To find the uniaxial strain along z at which KZnF3 (cubic perovskite) has a volume per atom of 14.23 Å³ within 0.02 Å³, runs at several settings are calculated with PBE in the unnamed plane-wave code. Calculations are available only at 0, +0.6, +1.2, +1.8, +2.4 and +3 %.

Starting at 0 %, the result is 14.06 Å³. The value found up to this point is too low. Stretching a crystal usually gives it more volume, so the search moves to +1.2 %, where the result is 14.23 Å³. The target is reached within the tolerance, and the search finishes here.